Out of 15 crystals of three elements, I looked for one with a volume per atom of 25.6 Å³, within 0.7 Å³. Each candidate was calculated in turn using vdW-DF3-opt2 in Quantum ESPRESSO 7.5. The mean atomic mass was already available for all the candidates and is listed below.

| candidate | structure | mean atomic mass (u) |
|---|---|---|
| AlWS4 | C2/m | 57 |
| Ge3Te2Se | P3m1 | 92 |
| Bi2Sb2O3 | R-3m | 101 |
| Ir3RuO8 | Immm | 67 |
| Zn4SeS3 | P-43m | 55 |
| GaInSe3 | P6_3/mmc | 84 |
| GeBi2Se4 | R3m | 115 |
| Zr4CN3 | Cmmm | 52 |
| MgH6C2 | P2_1/c | 6 |
| GaAuS2 | I-42d | 83 |
| InNiSb | half-Heusler | 98 |
| GaAgTe2 | P-4m2 | 108 |
| Sc3AlO | Pm-3m | 36 |
| CdH6C2 | P2_1/c | 16 |
| AgNbO3 | P4mm | 50 |

In earlier results for crystals of three elements, the mean atomic mass and the volume per atom mostly rise together, with a higher mean atomic mass going with a larger volume per atom, and this guided the choice. I began with AlWS4, which gives 18.2 Å³. Since the result is too low, I moved to Ge3Te2Se, whose mean atomic mass is higher at 92 u, and this gives 25.8 Å³. Since this is within the tolerance, the search ended here with the crystal that was being looked for, having needed two runs.